The aim is to find, among 14 crystals of space group P3m1, one with an effective hole mass of 0.530 mₑ, within 0.020 mₑ. Candidates are calculated one by one with LDA in GPAW 26.7.0. All calculations use structures previously relaxed with PBE. Earlier calculations give the minimum direct gap of each candidate:

```
candidate  minimum direct gap (eV)
Si4GeC5                       3.03
MgPbTeSe                      1.76
GaAlN2                        2.77
Zn3SeS2                       1.18
YGa5N6                        1.60
AlGa5P6                       1.25
LuScBi2O6                     1.62
InBN2                         0.79
Mg3Se2S                       2.26
Al3SbAs2                      0.38
CdPbTeSe                      1.15
ScAlGaN3                      1.95
Si4SnC5                       2.51
AlGa2N3                       2.32
```

Among crystals of space group P3m1, earlier results link a larger minimum direct gap to a larger effective hole mass in most cases. The search uses this.

First calculated is Si4SnC5: 0.602 mₑ. The value exceeds the target, which points to a smaller minimum direct gap. Mg3Se2S, with 2.26 eV, gives 0.525 mₑ. The search ends here. This crystal meets the target of 0.530 mₑ.